We calculate the formation energy of 14 crystals that contain chlorine one by one with PBE in Quantum ESPRESSO 7.5 until one lands within 0.050 eV/atom of −1.332 eV/atom.

The table below lists the mean nearest-neighbour distance of each candidate from earlier calculations.

```
candidate      structure  mean nearest-neighbour distance (Å)
TiHClO              Pmm2                               1.6765
Cs3Na2Cl5         P4/mmm                               3.3742
K3Mo2Cl9        P6_3/mmc                               2.6324
K4NaCl5             R-3m                               3.1047
KNaCl2              R-3m                               2.9662
NaCl            P6_3/mmc                               2.7647
K5Br4Cl           I4/mmm                               3.2686
Na2MnCl4            Pbam                               2.6250
BaHfGeCl             R3m                               2.8764
CsCl         zinc blende                               3.3828
Na2HCl              R-3m                               2.6276
Cs2YInBrCl5         I4mm                               2.9290
InAgAsCl      I2_12_12_1                               2.5935
Cs2CdHgCl6         Fm-3m                               2.8912
```

Earlier results for crystals that contain chlorine show that a larger mean nearest-neighbour distance mostly goes with a lower formation energy. This guides the choice of the next candidate. Starting with KNaCl2, we obtain −1.903 eV/atom. To raise the value, we pick a crystal with a smaller mean nearest-neighbour distance, InAgAsCl at 2.5935 Å. It gives −0.297 eV/atom. From the last two results, a linear estimate gives a mean nearest-neighbour distance of about 2.8337 Å. The closest candidate left is BaHfGeCl (2.8764 Å), which gives −0.794 eV/atom. That is too high, so the next candidate has a larger mean nearest-neighbour distance: Cs2YInBrCl5, at 2.9290 Å. It gives −1.944 eV/atom. Below target. Next comes Cs2CdHgCl6, with a smaller mean nearest-neighbour distance (2.8912 Å), and the result is −1.355 eV/atom. This crystal satisfies the target of −1.332 eV/atom within the tolerance, and the search closes after five runs.